## Ga2SeS (P-6m2): adjusting strain along [1-100] under uniaxial stress to reach a wanted band gap

We want to find the strain along [1-100] under uniaxial stress at which Ga2SeS (P-6m2) has a band gap of 1.060 eV, within 0.010 eV. The runs are done with PBE+D3(BJ), using VASP. The calculations are limited to a fixed set of settings, namely -2.4, -1.6, -0.8 and 0 %, and no values in between are available.

At 0 %, the starting point, the result is 0.984 eV. The first run used a setting at one end of the available range, and its value came out too low. Only settings on one side remain, so the next run uses -1.6 %. It gives 1.120 eV. Treating the last two runs as lying on a straight line, the target falls at about -0.89 %. At -0.8 %, the nearest available setting, we find 1.054 eV. With this the target of 1.060 eV is reached within the tolerance, and the search ends after three runs.